# Memo: biaxial strain in the (001) plane needed to reach a target density for YSc2InN4 (Pmm2)

Target: a density of 6.06 g/cm³ for YSc2InN4 (Pmm2), within 0.02 g/cm³. The setting varied is biaxial strain in the (001) plane, and the density is calculated with PET-OMAD-S using UPET. Runs are available only at -2, -1, 0, +1 and +2 %.

First, at +2 %: 5.73 g/cm³.

The value so far is too low. Since stretching a crystal usually lowers its density, the next run moves to +1 %, which gives 5.81 g/cm³.

From the last two points, a linear estimate places the target at about -2.1 %. The run at -2 %, the closest setting, returns 6.07 g/cm³.

The result meets the target (6.06 g/cm³) within tolerance. Search complete.